ZrBrN (single layer): biaxial strain in its plane required for a specified minimum direct gap

Target: a minimum direct gap of 1.563 eV for ZrBrN (single layer), within 0.020 eV. Setting varied: biaxial strain in its plane. Each run is calculated with LDA in FLEUR. Runs are available only at the following settings: -2, -1, 0, +1 and +2 %.

A first calculation at 0 % gives 1.766 eV.
The result lies above the target. To find the direction, a second run at +1 % is needed, and it gives 1.669 eV.
From the last two runs, a linear estimate places the target at about +2.1 %. At +2 %, the nearest setting available, the result is 1.576 eV.
This value is close enough to the target, and the search stops here.

All runs from the steps above are collected in the following table in chronological order.

| strain (%) | minimum direct gap (eV) |
|---|---|
| 0 | 1.766 |
| 1 | 1.669 |
| 2 | 1.576 |